Which of 13 crystals of two elements has a mean nearest-neighbour distance of 2.573 Å, within 0.050 Å? We calculate the mean nearest-neighbour distance with HSE06 in the unnamed code, one candidate at a time.

For every candidate, we already know the mean atomic mass, listed here:

| candidate | structure | mean atomic mass (u) |
|---|---|---|
| CdPd | CsCl type | 109.4 |
| Zr2Ni | I4/mcm | 80.4 |
| Cu7Ge | Fm-3m | 64.7 |
| Ba3Co | Cmmm | 117.7 |
| VMo | CsCl type | 73.4 |
| GeO2 | P4_12_12 | 34.9 |
| AgPt3 | Cu3Au type | 173.3 |
| PbSe | CsCl type | 143.1 |
| NiC | Cmcm | 35.4 |
| VO2 | rutile | 27.6 |
| SiSn | P3m1 | 73.4 |
| CdSe | P6_222 | 95.7 |
| InPd | CsCl type | 110.6 |

Earlier results for crystals of two elements show that those with a higher mean atomic mass mostly have a larger mean nearest-neighbour distance, and this guides the choice of the next candidate. A first calculation for GeO2 yields 1.738 Å. The value falls short, so the search moves to a higher mean atomic mass. CdPd, at 109.4 u, returns 2.815 Å. A linear estimate from the last two results points to a mean atomic mass near 92.7 u. The closest remaining candidate is CdSe (95.7 u), which yields 2.686 Å. A linear estimate gives a mean atomic mass of about 83.7 u. Zr2Ni comes nearest among the remaining candidates, with 80.4 u, and its result is 2.711 Å. The value for Zr2Ni moves the wrong way. Clearly the mean atomic mass is not all that counts. A lower mean atomic mass should bring the value down, so we try Cu7Ge (64.7 u) and find 2.592 Å. With this result, the search has found the crystal it needs.